**Screening of crystals that contain carbon for a target value of density**

This search concerns 13 crystals that contain carbon, of which one with a density within 0.4 g/cm³ of 1.7 g/cm³ is to be found. Each candidate is evaluated separately in SIESTA with AM05.

The table below lists the candidates together with their mean atomic mass, which is available beforehand.

```
candidate           mean atomic mass (u)
Hf3Ti3Si2C4 (P3m1)                 65.27
ZnCO3 (R-3c)                       25.08
NbSbCS (Imm2)                      64.68
K6SeC (R-3m)                       40.70
Li2CN2 (I4/mmm)                    10.78
Si4C3 (R-3m)                       21.20
Si6Ge3PbC4 (R3m)                   45.83
HfSi6Ge3C4 (R3m)                   43.78
TiSiC2 (P6_3mc)                    24.99
Ta2NbV2CrC4 (Pm)                   65.67
NbW2CN2 (P-6m2)                    83.44
HfTaVC3 (Imm2)                     74.40
Si5C7 (Cm)                         18.71
```

The choice of candidates is guided by earlier results for crystals that contain carbon, in which a higher mean atomic mass mostly goes with a higher density.

Starting with Si6Ge3PbC4, a value of 5.1 g/cm³ was obtained.

To bring the value down, the search moved to a lower mean atomic mass: TiSiC2, with 24.99 u, gave 3.6 g/cm³.

Since the value was above the target, Li2CN2 was tried next, with a lower mean atomic mass of 10.78 u. The result was 1.4 g/cm³.

With this result inside the tolerance, the search among the crystals was concluded after three runs.